The question here is at which strain along [001] under uniaxial stress the band gap of TiSnPb2O6 (P4mm) reaches 2.248 eV, to within 0.008 eV. We answer it with PBE calculations in CP2K. Keep in mind that a different method, LDA, was used to relax the crystal structures before these calculations were done. Only a fixed set of settings is available for the runs, namely -3.6, -2.4, -1.2 and 0 %.

The first run, at 0 %, gives 2.192 eV. We started at the edge of the range of settings. That result was too low, which left only the settings on one side as candidates. Of these, -2.4 % came next, with a result of 2.297 eV. Drawing a straight line through the last two results, we expect the target near -1.3 %. We take the closest setting we can, -1.2 %, and get 2.244 eV. This meets the target within the tolerance, and the search stops here. All together, three runs were made.